Sought: which of 12 crystals of three elements has a bulk modulus of 51.0 GPa, within 9.0 GPa. The bulk modulus is calculated with PET-OMAD-S in UPET 0.3.1, one candidate at a time.

The candidates and their volume per atom, taken from earlier calculations:

| candidate | structure | volume per atom (Å³) |
|---|---|---|
| ScAlPd2 | Heusler | 15.661 |
| ZrNb7N8 | Cmmm | 10.641 |
| ZrSn3C4 | P-43m | 16.131 |
| TiNbAl6 | Cmmm | 15.638 |
| TaNbSb4 | P2/c | 22.163 |
| Zn3BeSe4 | P-43m | 20.895 |
| Rb6TeSe2 | Immm | 44.464 |
| HfAl2Ru | F-43m | 15.621 |
| CsInS2 | R-3m | 26.168 |
| Si4GeC | P-1 | 16.631 |
| Cd3AsP | Pmm2 | 24.138 |
| AgPtIr3 | R3m | 14.670 |

Previous results for crystals of three elements indicate that a larger volume per atom mostly comes with a lower bulk modulus. Candidates were chosen with this in mind. ScAlPd2 is calculated first. Its bulk modulus comes out as 132.9 GPa. Since the last value exceeds the target, a candidate with a larger volume per atom is chosen. Cd3AsP (24.138 Å³) gives 54.9 GPa. The crystal sought has been found.